Which of 16 crystals that contain hafnium has a maximum zone-centre phonon frequency without LO shift of 200 cm⁻¹, within 30 cm⁻¹? The maximum zone-centre phonon frequency without LO shift is calculated for one candidate at a time, with r2SCAN in the unnamed plane-wave code.

Earlier calculations give the volume per atom of each candidate. The table below lists them.

```
candidate    structure  volume per atom (Å³)
HfTi2Pb3O9          Cm                13.270
HfWSi2           P-6m2                16.264
HfTiPC          P4/mmm                14.310
Hf4PdPt3Ge4      P-43m                19.183
HfSe           WC type                19.333
HfNb2VN4         P-6m2                10.374
HfTiO4          P2_1/c                11.452
Zr2HfN3         I4/mmm                11.913
Hf2TiC2N         P-3m1                11.480
HfAlW            P-6m2                17.561
HfVF6            Fm-3m                16.754
CaHfN2        I4_1/amd                12.879
HfSiO4              P2                15.327
HfMoSi            P3m1                17.736
Hf3MoN4          P-6m2                11.194
Hf3GeO8           Pmmm                11.828
```

In crystals that contain hafnium, the volume per atom and the maximum zone-centre phonon frequency without LO shift mostly move in opposite directions, as earlier results show. Those with a larger volume per atom thus tend to have a lower maximum zone-centre phonon frequency without LO shift. This guided the search.

1. The search begins with CaHfN2, which gives 563 cm⁻¹.
2. The value is too high. The search moves to a larger volume per atom. HfAlW, with 17.561 Å³, gives 237 cm⁻¹.
3. A linear estimate from the last two results gives a volume per atom of about 18.092 Å³. The closest remaining crystal is HfMoSi, at 17.736 Å³. Its result is 429 cm⁻¹.
4. The result for HfMoSi goes against the rule of thumb. It lies further from the target. Factors other than the volume per atom matter as well. The search goes on. We need a lower value, so we choose HfSe, with a larger volume per atom of 19.333 Å³. Its result is 215 cm⁻¹.

This is the crystal that was looked for. No further crystals were checked.